The question is which of 12 crystals of three elements has a longitudinal speed of sound of 3.82 km/s, within 0.10 km/s. I calculated the longitudinal speed of sound with SevenNet-l3i5 in SevenNet, one candidate at a time. Earlier calculations give the following mean nearest-neighbour distance for the candidates:

```
candidate             mean nearest-neighbour distance (Å)
Ta2Co9W (P-3m1)                                      2.53
MnNiTe2 (R-3m)                                       2.67
Ga2InSb3 (Cmc2_1)                                    2.72
CrMo3N4 (P-3m1)                                      2.15
Fe2SiGe3 (I4mm)                                      2.40
Al4As3P (Amm2)                                       2.43
Sc5Al2Sb7 (C2/m)                                     2.88
MgHf4Pt (C2/m)                                       2.93
Ta2NbC3 (P3)                                         2.16
CuScO2 (R-3m)                                        1.91
VCoSi (half-Heusler)                                 2.36
Al2Cu3Ru3 (R-3m)                                     2.57
```

Earlier results for crystals of three elements show that a larger mean nearest-neighbour distance mostly goes with a lower longitudinal speed of sound, so that's a useful guide for picking the next candidate.

Ta2NbC3 comes first, at 5.59 km/s. That's above the target. Next is Al2Cu3Ru3, whose mean nearest-neighbour distance is larger at 2.57 Å, and it gives 4.89 km/s. That's too high, so next is a crystal with a larger mean nearest-neighbour distance: Sc5Al2Sb7, at 2.88 Å. It gives 3.80 km/s. This one meets the target of 3.82 km/s, so the search ends here after three runs.